### Selection of a crystal by mean nearest-neighbour distance from crystals that contain arsenic

Among 14 crystals that contain arsenic, a crystal with a mean nearest-neighbour distance of 2.51 Å, within 0.04 Å, was sought. Candidates were calculated one after another with PET-OMat-S in UPET 0.3.1.

Each candidate was listed with its mean atomic mass, which was known beforehand.

| candidate | structure | mean atomic mass (u) |
|---|---|---|
| AlGa5As6 | C222 | 68.8 |
| MgAs2P2 | P2_1/c | 47.2 |
| Zn3Sn3As4 | P-42m | 85.2 |
| B7As2P3N2 | Imm2 | 24.7 |
| SrPtAs | P6_3/mmc | 119.2 |
| Ca2AsCl | P3m1 | 47.6 |
| AlGa5As3P3 | Pmm2 | 57.8 |
| AlGa4Sb3As2 | R3m | 82.1 |
| Ta2Nb3As5 | C2/m | 101.5 |
| AlIn2AsN2 | P3m1 | 59.9 |
| GaInAs2 | Pmn2_1 | 83.6 |
| Cu3AsS4 | P-43m | 49.2 |
| B4AsP2N | Amm2 | 24.3 |
| Hf2AlAsTe2 | P-4m2 | 119.0 |

The choice of candidates followed earlier results for crystals that contain arsenic, in which a higher mean atomic mass mostly came with a larger mean nearest-neighbour distance. AlGa5As3P3 was calculated first and gave 2.43 Å. Since the value was below the target, the search moved to a higher mean atomic mass with AlGa5As6, at 68.8 u, which gave 2.49 Å. This crystal met the tolerance, and the search stopped after two runs.